Using PBEsol in Quantum ESPRESSO, we calculate the elastic constant C44 of 8 crystals of space group P-3m1 that contain antimony one by one until one reaches 36 GPa within 1 GPa. The table lists the formation energy of each candidate as obtained in earlier calculations.

| candidate | formation energy (eV/atom) |
|---|---|
| SrCa2Sb2 | −1.0436 |
| NaLi2LaSb2 | −0.8446 |
| BaCa2Sb2 | −1.0656 |
| BaSn2Sb2 | −0.3669 |
| CaMg2Sb2 | −0.7314 |
| CaCd2Sb2 | −0.4566 |
| BaMg2Sb2 | −0.7859 |
| SrCd2Sb2 | −0.5027 |

Earlier results show that for crystals of space group P-3m1 that contain antimony the formation energy and the elastic constant C44 mostly move in opposite directions: a higher formation energy, a lower elastic constant C44. The choice follows this rule.

The first calculation, for CaMg2Sb2, gives 30 GPa.

The result is below the target, so the next candidate has a lower formation energy. NaLi2LaSb2, at −0.8446 eV/atom, gives 36 GPa.

With the target, 36 GPa, met, this is the crystal sought. The search ends after two runs.